### Finding the number of layers that gives CdBr2 (R-3m) a chosen electron affinity

Which number of layers brings the electron affinity of CdBr2 (R-3m) to 3.974 eV, give or take 0.020 eV? Runs with HSE06@PBE in GPAW settle it. The atomic positions and cell shapes were taken from r2SCAN+D3(BJ) relaxations done beforehand. The available runs cover 1, 2, 3 and 5 layers and nothing in between.

The first run, at 1 layer, gives 3.564 eV. With the first run at an extreme setting already falling short, the search can move in one direction only. It continues with 2 layers and obtains 3.799 eV. The direction was right, but the step was too short. A run at 3 layers, further along, yields 3.894 eV. That step went the right way but not far enough, so the next run goes further, to 5 layers. It gives 3.972 eV. This result falls inside the tolerance, and the search stops here.